One at a time, 15 crystals that contain nitrogen are examined with r2SCAN in the unnamed plane-wave code to find a crystal whose mean nearest-neighbour distance comes to 1.90 Å, within 0.02 Å.

Each candidate's mean atomic mass is known from the outset and appears in the table below.

<table>
<tr><th>candidate</th><th>structure</th><th>mean atomic mass (u)</th></tr>
<tr><td>HfTa2Nb2N5</td><td>I4/mmm</td><td>79.6</td></tr>
<tr><td>Zr2CN</td><td>P-6m2</td><td>52.1</td></tr>
<tr><td>YSc4N5</td><td>Immm</td><td>33.9</td></tr>
<tr><td>Y3TiN4</td><td>Cmmm</td><td>46.3</td></tr>
<tr><td>Ga7BN8</td><td>Pm</td><td>38.2</td></tr>
<tr><td>YPd3I2N2</td><td>Cc</td><td>86.2</td></tr>
<tr><td>GaAlN2</td><td>Pmc2_1</td><td>31.2</td></tr>
<tr><td>Gd4BiSbN4</td><td>P4/mmm</td><td>101.6</td></tr>
<tr><td>AlTlNi6N2</td><td>P4/mmm</td><td>61.2</td></tr>
<tr><td>Al2Ga4PN5</td><td>P3m1</td><td>36.2</td></tr>
<tr><td>Ti3Al2RuN2</td><td>P3m1</td><td>40.8</td></tr>
<tr><td>Ta2NbN3</td><td>P-6m2</td><td>82.8</td></tr>
<tr><td>Al2W4CN</td><td>P-3m1</td><td>101.9</td></tr>
<tr><td>TaN</td><td>P-62m</td><td>97.5</td></tr>
<tr><td>Ga2InBN4</td><td>P3m1</td><td>40.1</td></tr>
</table>

In crystals that contain nitrogen, as earlier calculations show, a higher mean atomic mass mostly coincides with a larger mean nearest-neighbour distance. The search takes this tendency as its guide.

The first calculation, for Al2Ga4PN5, yields 1.96 Å. Too high, then. Moving to a lower mean atomic mass leads to GaAlN2 (31.2 u), for which the calculation returns 1.90 Å. At 1.90 Å, the value for GaAlN2 satisfies the requirement, after two runs in all.